**SrSc2SnO6 (R32): adjusting pressure to reach a required mean nearest-neighbour distance**

In this example, runs with PET-MAD-S 1.6 in UPET are made at different settings of pressure until the mean nearest-neighbour distance of SrSc2SnO6 (R32) lies within 0.0010 Å of 2.0114 Å. The admissible settings are 0, 4, 8 and 12 GPa, and no values between them are computed.

A first calculation at 0 GPa gives 2.0301 Å.

Result so far: too high. Physical basis for the next step: pressure usually brings the atoms closer together. Next setting: 8 GPa, giving 2.0118 Å. This agrees with the target of 2.0114 Å to within the tolerance, which ends the search after two runs.